The pressure is sought at which ZnHgTeS (R3m) has a minimum direct gap of 0.337 eV, within 0.009 eV, using calculations with r2SCAN in GPAW 26.7.0. No settings other than 0, 2, 4, 6 and 8 GPa were accessible to the calculations.

At 2 GPa, the first run yields 0.245 eV. This is too low, and a single run does not show which way to go, so a second run is made at 4 GPa. It gives 0.293 eV.

Drawn through the last two runs, a straight line meets the target at about 5.8 GPa. The next run is at 6 GPa, the nearest setting, and gives 0.333 eV. This lies within the tolerance, and the search ends after three runs.